We search 14 crystals of the CsCl type for a volume per atom of 24.0 Å³ within 0.5 Å³, computing one candidate at a time with PBEsol in the unnamed code.

You start from the known mean atomic masses of the candidates, listed below.

| candidate | mean atomic mass (u) |
|---|---|
| LaP | 84.94 |
| BePd | 57.72 |
| RbAu | 141.22 |
| AgO | 61.93 |
| SiO | 22.04 |
| NaH | 12.00 |
| ZnCu | 64.46 |
| BaO | 76.66 |
| ZnAg | 86.62 |
| ScAl | 35.97 |
| TiSi | 37.98 |
| SiGe | 50.36 |
| CeAl | 83.55 |
| AuGe | 134.80 |

Past results for crystals of the CsCl type guide the search. In these crystals a higher mean atomic mass mostly means a larger volume per atom.

1. First you compute NaH and get 12.7 Å³.
2. The value is too low. Next is CeAl, whose mean atomic mass of 83.55 u is higher, and the result is 23.8 Å³.

That matches the target of 24.0 Å³, and the search ends after two runs.